Among 11 crystals of space group C2/m, a crystal is sought whose mean nearest-neighbour distance equals 2.961 Å to within 0.020 Å. Candidates are calculated one after the other with rev-vdW-DF2 in VASP 6.6.1. The known mean atomic masses of the candidates are listed in the table below.

```
candidate      mean atomic mass (u)
Zn2Si2Te3S3                   66.59
MnNi2Cl6                      42.78
Sb2TeSe2                     105.81
In2Te3                       122.49
Ba2Ge2Se3S3                   75.30
ZrHf4S10                      75.05
BiS2                          91.03
MnAsSe3                       73.35
MnAsTe3                      102.53
GeSnBi2Sb2Te8                133.83
ZrSnS4                        56.36
```

Among crystals of space group C2/m, a higher mean atomic mass has mostly gone with a larger mean nearest-neighbour distance in earlier results, and the search makes use of this.

The search begins with BiS2, which gives 2.470 Å. The result lies below the target. Moving to a higher mean atomic mass, the next candidate is GeSnBi2Sb2Te8, at 133.83 u, and it gives 3.038 Å. A straight line through the last two results puts the target at a mean atomic mass of about 128.03 u. Of the remaining candidates, In2Te3 comes nearest (122.49 u), and it gives 2.969 Å. This identifies the crystal sought, after three runs.